Calculations with PBEsol, run in GPAW 26.7.0, are used here to find the biaxial strain in the (11-20) plane that brings the strain normal to the plane of ZnTe (wurtzite) to -0.98 % within 0.20 %. Here the choice is restricted: a run can be set up at -3, -1.5, +1.5 and +3 %, but nowhere else.

The search opens at +3 %, with a result of -1.97 %. It is well established that a crystal that is stretched in a plane usually gets thinner across it. Given that the current value is too low, +1.5 % is the natural next choice, and it yields -1.06 %. That meets the target within the tolerance, so no further runs are needed.